### Finding a crystal with a wanted volume per atom among crystals of space group P4/nmm

Using PET-OMat-S in UPET, we will calculate the volume per atom of 10 crystals of space group P4/nmm one by one until we find one at 22.162 Å³, allowing a deviation of 0.600 Å³. To guide the choice, the table below gives the known mean atomic mass for every candidate.

```
candidate	mean atomic mass (u)
SrClF	47.36
NaEuInHg	122.59
NbNiGe2	74.21
CaTiBePb2	102.27
FeCo	57.39
MgCr4Ga	50.34
InBi	161.90
Cd2SeS	83.96
ZrSiS	50.46
NaTiAs	48.59
```

Among crystals of space group P4/nmm, those with a higher mean atomic mass have mostly shown a larger volume per atom in earlier results. That rule guides the choice here. The first candidate is NaEuInHg, and its volume per atom comes out as 28.204 Å³. That is too high, so next is a crystal with a lower mean atomic mass: Cd2SeS, at 83.96 u. It gives 22.337 Å³. That value is close enough to the target of 22.162 Å³, and this crystal is the one the search was after. It took two runs.